# Choosing among crystals that contain lead to match a set effective hole mass

This page records a search among 12 crystals that contain lead for an effective hole mass of 0.47 mₑ, with a tolerance of 0.06 mₑ. Each candidate is calculated in turn with PBE in CP2K 2026.2.

Earlier calculations provide the minimum direct gap for every candidate, shown here.

<table>
<tr><th>candidate</th><th>minimum direct gap (eV)</th></tr>
<tr><td>Cs2Pb2I3Br3 (Pmmm)</td><td>1.367</td></tr>
<tr><td>PbZrO3 (I4/m)</td><td>2.418</td></tr>
<tr><td>Si2GePbO8 (P3)</td><td>1.761</td></tr>
<tr><td>Cs2SnPbCl6 (P4/mmm)</td><td>1.451</td></tr>
<tr><td>Pb2SeS (P3m1)</td><td>1.208</td></tr>
<tr><td>ZrAl2PbO6 (Imm2)</td><td>3.159</td></tr>
<tr><td>Ta2Pb4O9 (P-3m1)</td><td>2.652</td></tr>
<tr><td>BaZrPb2O7 (Imma)</td><td>0.575</td></tr>
<tr><td>CdPbTeSe (P3m1)</td><td>1.002</td></tr>
<tr><td>Pb6TeSe4S (P-6m2)</td><td>0.819</td></tr>
<tr><td>SiPbB2O6 (R-3)</td><td>4.625</td></tr>
<tr><td>Si3Pb2C5 (R3m)</td><td>1.071</td></tr>
</table>

Previous results for crystals that contain lead point to a trend: a larger minimum direct gap mostly comes with a larger effective hole mass. The search follows this trend.

The search begins with Pb6TeSe4S, giving 0.33 mₑ. Since the value is too low, a crystal with a larger minimum direct gap comes next. That is CdPbTeSe, at 1.002 eV, and it yields 0.38 mₑ. The result is too low. Choosing a larger minimum direct gap, we take Si3Pb2C5, whose minimum direct gap is 1.071 eV, and get 0.44 mₑ. This crystal is the one sought, which ends the search after three runs.